For SiO2 (I-42d), the strain along [001] under uniaxial stress giving a minimum direct gap of 8.38 eV within 0.01 eV is sought through PBE0@PBE calculations in GPAW 26.7.0. Crystal structures were relaxed beforehand with PBEsol. Within this study, simulations are restricted to -2, -1, 0, +1 and +2 %.

We start at 0 % and obtain 8.40 eV. This is too high, and one run does not indicate the direction, so a second run at -2 % follows. It gives 8.44 eV. Next comes +1 %, the setting closest to the linear estimate of about +1.0 %. It gives 8.37 eV. Agreement with the target of 8.38 eV is within the tolerance, which concludes the search after three runs.

Below, the runs appear in the order in which they were made.

| strain (%) | minimum direct gap (eV) |
|---|---|
| 0 | 8.40 |
| -2 | 8.44 |
| 1 | 8.37 |